The aim is a crystal among 12 crystals that contain lead whose mean nearest-neighbour distance is 2.2348 Å, within 0.0300 Å. The mean nearest-neighbour distance is obtained with PBE in the unnamed plane-wave code for one candidate after another. The candidates and their known mean atomic masses are:

```
candidate    structure  mean atomic mass (u)
Sc2SnPbO6       P4/mmm                 51.18
ZnPbS2            P3m1                 84.17
BaNb2PbO6       P4/mmm                 62.63
Pb3TeS2          P-3m1                135.55
MoPbO4          I4_1/a                 61.19
ZrSnPb2O6        Fm-3m                 72.03
SrPbBi4O8         Amm2                 89.91
Sn3PbTe4         Pm-3m                134.22
Ca4Mg3Ge4Pb      P-43m                 60.91
MgPbSe2           P3m1                 97.36
TiSnPb3C3         P3m1                103.03
Zn2Pb2Te3Se        R3m                125.87
```

Among crystals that contain lead, a higher mean atomic mass has mostly gone with a larger mean nearest-neighbour distance in earlier results. The search uses this to pick the next candidate.

1. First, TiSnPb3C3 is calculated: 2.3241 Å.
2. Since the value is above the target, MgPbSe2 is chosen for its lower mean atomic mass of 97.36 u. Its result is 2.6948 Å.
3. With MgPbSe2, the result moves the wrong way despite the rule of thumb, so the mean atomic mass does not explain everything. The search proceeds. Since the value is above the target, BaNb2PbO6 is chosen for its lower mean atomic mass of 62.63 u. Its result is 2.2203 Å.

This is the crystal sought. The search took three runs.